We search 12 crystals of the CdI2 type for one with a Fermi velocity of 6.239 ×10⁵ m/s, give or take 0.100 ×10⁵ m/s, running MS2 in GPAW for one candidate at a time. Before these calculations, another method, PBE+D3(BJ), relaxes the crystal structures.

The table below gives the mean atomic mass, known in advance, for each candidate.

| candidate | mean atomic mass (u) |
|---|---|
| MoS2 | 53.4 |
| VS2 | 38.4 |
| IrTe2 | 149.1 |
| TiTe2 | 101.0 |
| TiSe2 | 68.6 |
| HfTe2 | 144.6 |
| ZrTe2 | 115.5 |
| NbS2 | 52.3 |
| PtSe2 | 117.7 |
| GeSe2 | 76.9 |
| TaSe2 | 113.0 |
| VTe2 | 102.0 |

Earlier results for crystals of the CdI2 type show that those with a higher mean atomic mass mostly have a higher Fermi velocity. This guides the choice of candidates. VTe2 goes first, with a Fermi velocity of 3.202 ×10⁵ m/s. The result lies below the target. Next is IrTe2, whose mean atomic mass is higher (149.1 u), and it yields 6.210 ×10⁵ m/s. This crystal is the one the search looks for, so it stops here.